The aim here is to find the thickness of a hydrogen-capped film with (111) faces at which Si (diamond) has a minimum direct gap of 2.7 eV, within 0.1 eV, using HSE06@PBE calculations in GPAW 26.7.0. These calculations start from structures that had already been relaxed with r2SCAN. The permitted settings are fixed at 6.3, 9.4, 12.6 and 15.7 Å, and no other values can be requested.

A first calculation at 9.4 Å returns 2.5 eV.

This is too low, and one run does not show which way to go, so a second run is made at 15.7 Å. It gives 2.3 eV.

This moved away from the target. Going in the opposite direction, 6.3 Å gives 2.7 eV.

This meets the target of 2.7 eV within the tolerance, which concludes the search.

All runs from this workflow are summarised in the following table, in order of execution.

\begin{tabular}{lr}
\hline
thickness (Å) & minimum direct gap (eV) \\
\hline
9.4 & 2.5 \\
15.7 & 2.3 \\
6.3 & 2.7 \\
\hline
\end{tabular}